Biaxial strain in the (0001) plane as a control parameter for the mean nearest-neighbour distance of Al2SbP (P3m1)

The target is a mean nearest-neighbour distance of 2.4571 Å for Al2SbP (P3m1), within 0.0020 Å. The corresponding biaxial strain in the (0001) plane is located by a sequence of PET-OMat-S calculations in UPET. The set of settings at which runs are possible is limited to -4.5, -3, -1.5 and 0 %.

The first run, at 0 %, gives 2.4713 Å. The current value is too high. It is known that stretching a crystal usually moves its atoms apart. The search therefore moves to -1.5 %, which yields 2.4580 Å. Since this is within the tolerance, the search terminates here, having required two runs.